Which of 9 crystals of space group R-3c has a minimum direct gap of 3.67 eV, within 0.20 eV? The minimum direct gap is calculated for one candidate at a time, with LAK in VASP 6.6.1. The crystal structures had been relaxed with PBE before these calculations.

For all candidates, the mean atomic mass is known in advance. The values are as follows.

<table>
<tr><th>candidate</th><th>mean atomic mass (u)</th></tr>
<tr><td>Rh2S3</td><td>60.40</td></tr>
<tr><td>MnCO3</td><td>22.99</td></tr>
<tr><td>NiCO3</td><td>23.74</td></tr>
<tr><td>YAlO3</td><td>32.78</td></tr>
<tr><td>Al2O3</td><td>20.39</td></tr>
<tr><td>Ga2O3</td><td>37.49</td></tr>
<tr><td>CoCO3</td><td>23.79</td></tr>
<tr><td>YGaO3</td><td>41.33</td></tr>
<tr><td>Cs6Cl4O</td><td>86.84</td></tr>
</table>

In crystals of space group R-3c, the mean atomic mass and the minimum direct gap mostly move in opposite directions, as earlier results show. Those with a higher mean atomic mass thus tend to have a smaller minimum direct gap. This guided the search. CoCO3 is calculated first. Its minimum direct gap comes out as 1.94 eV. This lies below the target. A lower mean atomic mass is needed. Al2O3 has 20.39 u and gives 7.10 eV. This exceeds the target. NiCO3 is chosen next, since its mean atomic mass of 23.74 u is higher. The result is 3.37 eV. This falls short of the target. MnCO3 is chosen next, since its mean atomic mass of 22.99 u is lower. The result is 3.76 eV. This is the crystal that was looked for. No further crystals were checked.